**Searching among crystals of space group Pmmn for a given density of states near the Fermi level**

Candidates from a set of 14 crystals of space group Pmmn are calculated in turn, with PBE in VASP, until one has a density of states near the Fermi level within 0.04 states/eV per atom of 1.04 states/eV per atom. Prior to the calculations, each structure was relaxed using PBEsol.

For all candidates, the mean atomic mass is known in advance. The values are as follows.

| candidate | mean atomic mass (u) |
|---|---|
| ZrHfN2 | 74 |
| RuB2 | 41 |
| Ti2CN | 30 |
| HfNbSi2 | 82 |
| Co3Ag | 71 |
| ZrTiC2 | 41 |
| Hg2TeS | 140 |
| ZrHfSi2 | 81 |
| Ni3Ru | 69 |
| PtIr3 | 193 |
| PtIr | 194 |
| NiSi | 43 |
| NiPtGe | 109 |
| HfTaSi2 | 104 |

The choice is guided by earlier results for crystals of space group Pmmn. In these, a higher mean atomic mass mostly accompanies a higher density of states near the Fermi level.

ZrHfSi2 is calculated first and gives a density of states near the Fermi level of 0.42 states/eV per atom.

Since the value is too low, the search moves to a higher mean atomic mass. NiPtGe, with 109 u, gives 0.51 states/eV per atom.

This is too low, so a crystal with a higher mean atomic mass is next: PtIr3, with 193 u. It gives 1.05 states/eV per atom.

This crystal fulfils the condition. The search ends after three runs.